Finding the right share of Eu replaced by Ba for a chosen net spin moment per atom in EuO (rock salt)

The goal is a net spin moment per atom of 2.649 μB for EuO (rock salt), give or take 0.100 μB. The question is what share of Eu replaced by Ba gets there. We use PBE calculations in VASP 6.6.1 to find out. Runs were possible at a fixed set of settings only. These were 0, 25, 50 and 75 %.

The first run is at 75 %. It gives 0.874 μB. The search began at an extreme setting. The result came out too low. Only settings on one side can raise it, so 25 % is next. The new value is 2.619 μB. The target is reached, and the search ends after two runs.